At what share of O replaced by N does the lattice parameter a of CuO (zinc blende) come to 4.439 Å (within 0.001 Å)? To find out, we ran PBEsol calculations in Quantum ESPRESSO 7.5. Runs can only be done at the following settings: 0, 6.25, 12.5 and 25 %.

The first result, at 0 %, is 4.454 Å. With the first run at one end of the range and its value too high, the remaining choices all lie on one side. Running 6.25 % gives 4.446 Å. A linear estimate from the last two runs gives about 11.7 %. The nearest setting we can use is 12.5 %, and it gives 4.439 Å. The target of 4.439 Å is met within the tolerance, and the search ends here.

For reference, this is the full list of runs, oldest first:

```
share replaced (%),a (Å)
0,4.454
6.25,4.446
12.5,4.439
```